The band gap of SiGe (R-3m) depends on the strain along [0001] under uniaxial stress. Which strain along [0001] under uniaxial stress gives 0.56 eV, within 0.01 eV? r2SCAN calculations in VASP are used to find out. The calculations use structures relaxed beforehand with LDA. Runs are available only at 0, +0.5, +1 and +1.5 %.

The search starts at 0 %. The result is 0.66 eV. Since the first value was too high and came from an end setting, the search can only move one way. It moves to +0.5 %, which gives 0.61 eV. A straight line through the two latest runs meets the target at about +1.00 %. At +1 %, the nearest setting, the run gives 0.56 eV. That is close enough to 0.56 eV. Search done after three runs.